Calculations with PET-OMat-S in UPET are used, one candidate at a time, to find which of 9 crystals of two elements has a mean nearest-neighbour distance of 2.7936 Å to within 0.0300 Å.

The mean atomic mass is already known for every candidate and is listed below.

```
candidate         mean atomic mass (u)
PtSb2 (Pa-3)                       146
ZnRh (CsCl type)                    84
Ta6Mo (C2/m)                       169
Fe2Ni3 (Immm)                       58
Fe4B3 (C2/c)                        37
PtRu3 (Immm)                       125
CoCu3 (P4/mmm)                      62
TiGe2 (I4/mmm)                      64
MgO2 (R-3m)                         19
```

Earlier results for crystals of two elements show that those with a higher mean atomic mass mostly have a larger mean nearest-neighbour distance. This guides the choice among the candidates.

1. First, ZnRh is calculated, giving a mean nearest-neighbour distance of 2.6177 Å.
2. Since the value is too low, a crystal with a higher mean atomic mass is chosen next. This is PtRu3, with 125 u, and it gives 2.5827 Å.
3. With PtRu3, the result departs from the target rather than approaching it, so mean atomic mass does not account for everything. The search proceeds. With the value too low, PtSb2 follows, having a higher mean atomic mass of 146 u. It gives 2.7153 Å.
4. Linear estimation from the last two results gives a mean atomic mass of about 158 u. Of the remaining crystals, Ta6Mo, at 169 u, lies nearest, and it yields 2.7986 Å.

Here the tolerance is met, and this crystal is the one that was looked for.